Search over share of In replaced by Al for a prescribed mean nearest-neighbour distance in InP (zinc blende)

The aim is to find the share of In replaced by Al at which the mean nearest-neighbour distance of InP (zinc blende) equals 2.37 Å to within 0.01 Å. Calculations were performed with PBEsol in SIESTA 5.4.2. Calculations are available only at 0, 25, 50, 75 and 100 %.

Starting at 25 %, the calculation gives 2.46 Å. Since the result exceeds the target and one run does not indicate the direction, a second calculation was made at 50 %. It yields 2.43 Å.

The value approached the target but did not reach it. The next run, at 75 %, yields 2.41 Å. The target has not yet been reached in this direction. A run further on, at 100 %, gives 2.38 Å. This value lies within the tolerance of the target, and the search stops here.